We look for the biaxial strain in the (0001) plane at which GaInSb2 (R3m) has an in-plane stress of 0.836 GPa, within 0.200 GPa. The runs use PET-OMat-S in UPET 0.3.1. We can only run the calculations at -2.4, -1.2, +1.2 and +2.4 %.

At +2.4 %, the first run gives 1.851 GPa.

The current value is too high, and more stretching needs more tensile stress. We therefore try -1.2 % and get -1.067 GPa.

A straight line through the last two points gives about +1.1 %. The nearest available setting is +1.2 %. It yields 0.970 GPa.

That is close enough to 0.836 GPa. The search stops after three runs.